### A wanted elastic constant C13 among crystals of space group P3m1

Question: which of 8 crystals of space group P3m1 reaches an elastic constant C13 of 152.58 GPa, within 4.00 GPa? I answer it one calculation at a time, with HSE06 in the unnamed code.

I start from the formation energies calculated earlier for each candidate.

```
candidate  formation energy (eV/atom)
MgZrN2                          -1.39
Rb2KTa3O9                       -2.67
MgHfN2                          -1.43
Ta2NbSiC4                       -0.03
ScAgS2                          -1.43
MgTiN2                          -1.30
ZrTa2SiC4                       -0.06
WMoN2                            0.01
```

My choice follows earlier results for crystals of space group P3m1, in which the elastic constant C13 is mostly higher where the formation energy is higher.

ZrTa2SiC4 comes first. It gives 144.99 GPa. That is below the target. Next is WMoN2, with a higher formation energy of 0.01 eV/atom. Result: 271.22 GPa. The result is above the target, so the next pick has a lower formation energy. That is Ta2NbSiC4, with -0.03 eV/atom, and it gives 155.36 GPa. This crystal meets the target. Done after three runs.